Finding the biaxial strain in the (100) plane that gives ZrHfAs4 (Pmn2_1) a chosen volume per atom

Goal: a volume per atom of 19.369 Å³ for ZrHfAs4 (Pmn2_1), within 0.080 Å³, by choosing the biaxial strain in the (100) plane. Method: MACE-MPA-0, run in MACE. Runs are available only at -3, -1.5, 0, +1.5 and +3 %.

At −3 %, the first run yields 18.276 Å³. So far the value is too low. We know that stretching a crystal usually gives it more volume. The search therefore moves to −1.5 %. The result is 18.599 Å³. Fitting a straight line to the last two runs gives about +2.1 %. So the next run is at +1.5 %. It gives 19.369 Å³. The target was 19.369 Å³. This result lies within the tolerance, so we stop after three runs.